Among 10 crystals of two elements, the search looks for one with a density of 4.8 g/cm³ (within 0.2 g/cm³). Each candidate is calculated separately with r2SCAN+D3(BJ) in GPAW 26.7.0.

The table below lists the mean atomic mass of each candidate, which was known before the search began.

```
candidate          mean atomic mass (u)
MgB2 (P6/mmm)                        15
BaCu (rock salt)                    100
SnSe2 (CdI2 type)                    92
FeGe2 (I4/mcm)                       67
PtSe2 (CdI2 type)                   118
CO2 (I-42d)                          15
SbAs (R3m)                           98
MoS2 (P-3m1)                         53
SnO2 (rutile)                        50
InPd (rock salt)                    111
```

The choice of candidates is guided by earlier results for crystals of two elements. In these, a higher mean atomic mass has mostly come with a higher density. The search starts with SnSe2, whose density turns out to be 5.8 g/cm³. The last result is too high, so a crystal with a lower mean atomic mass is next: MoS2, whose mean atomic mass is 53 u. It gives 5.0 g/cm³. The search stops here, since this crystal is the one that was looked for.